Which of these 11 crystals that contain selenium has a minimum direct gap of 0.821 eV, within 0.040 eV? We calculate the minimum direct gap for one candidate at a time, using PBEsol in GPAW. The crystal structures themselves come from an earlier relaxation with PBE, a separate method. We already have the mean atomic mass for all candidates, as listed here:

```
candidate          mean atomic mass (u)
CdPbSe2 (R3m)                     119.4
Ga2CdSe4 (I-4)                     81.1
ZnBeSe2 (I-42d)                    58.1
LuTa2BiSe8 (Cm)                   114.8
Hg2PbSeS2 (P3m1)                  125.2
Mg5ZnSe6 (Cmmm)                    55.1
Ge2SnTe2Se (Cm)                    99.7
AlGa2InSe6 (Cm)                    75.5
MgCd2HgSe4 (Pmm2)                  95.7
Pb6SeS5 (C2/m)                    123.5
Zn2SeS (P-4m2)                     60.4
```

Earlier results for crystals that contain selenium show that those with a higher mean atomic mass mostly have a smaller minimum direct gap. We use this to guide our choice. Our first candidate, Zn2SeS, gives 1.352 eV. Since the result is too high, the next candidate should have a higher mean atomic mass. We take Ga2CdSe4 (81.1 u) and get 1.262 eV. We are above the target, which points to a higher mean atomic mass. The next candidate is Ge2SnTe2Se, with a mean atomic mass of 99.7 u, and it gives 0.347 eV. A straight line through the last two results puts the target at a mean atomic mass of about 90.1 u. Of the crystals left, MgCd2HgSe4 comes nearest, with 95.7 u, and it gives 0.387 eV. Here the search comes to an end without a hit. To see why, look at the range: based on what we have computed and the rule behind the search, the mean atomic mass should sit between 81.1 u and 95.7 u. Every candidate still left lies outside it. Of the crystals we did compute, MgCd2HgSe4 came closest, with 0.387 eV.